**Adjustment of biaxial strain in the (0001) plane to obtain a given volume per atom in Si5SnC6 (P3m1)**

The aim is to find the biaxial strain in the (0001) plane for which Si5SnC6 (P3m1) has a volume per atom of 10.99 Å³, to within 0.02 Å³. Calculations with PBE, carried out in GPAW, serve this purpose. Results can be obtained at -2.4, -1.6, -0.8 and 0 %, and at no other settings.

An initial calculation at -1.6 % yields 11.14 Å³. The result so far is too high. The relation that stretching a crystal usually gives it more volume determines the side on which the search continues, and the calculation at -2.4 % yields 10.98 Å³. The result is therefore close enough to the target of 10.99 Å³, and the search ends after two runs. Interpolation between the runs places the exact value of 10.99 Å³ at about -2.350 %.